### Solution: choosing the pressure that gives MgCdS2 (R-3m) its wanted minimum direct gap

Sought is the pressure that brings the minimum direct gap of MgCdS2 (R-3m) to 1.712 eV, to within 0.008 eV, as calculated with PBE+SOC in FLEUR. The crystal structures were relaxed beforehand with another method, r2SCAN. Results can be obtained for 0, 4, 8 and 12 GPa, and for no other settings.

The first run, at 0 GPa, gives 1.584 eV. Result of the first run: too low, at an extreme setting. That leaves the settings on one side only. Next: 4 GPa, which gives 1.646 eV. From the last two runs, a linear estimate gives about 8.3 GPa. Of the settings available, 8 GPa is nearest: 1.695 eV. Right direction, too short a step: 12 GPa is tried next and gives 1.734 eV. Conclusion: no setting meets the target. 8 GPa and 12 GPa are neighbours, and the target of 1.712 eV falls between their results without either coming within the tolerance. Closest is 8 GPa at 1.695 eV, and linear interpolation puts the target near 9.7 GPa.

Below is a summary of all runs, kept in the order in which they were performed.

| pressure (GPa) | minimum direct gap (eV) |
|---|---|
| 0 | 1.584 |
| 4 | 1.646 |
| 8 | 1.695 |
| 12 | 1.734 |